For SiC (P6_3mc), the shear strain between [1-100] and [11-20] giving a mean nearest-neighbour distance of 1.874 Å (within 0.001 Å) is determined by a series of r2SCAN runs in VASP. No settings other than 0, +1.5, +3 and +4.5 % were considered in the runs.

A first run at 0 % gives 1.884 Å. The first run was made at the extreme setting and gave a value that is too high, so only settings on one side remain. The next run, at +3 %, gives 1.874 Å. The target of 1.874 Å is met within the tolerance, and the search is stopped.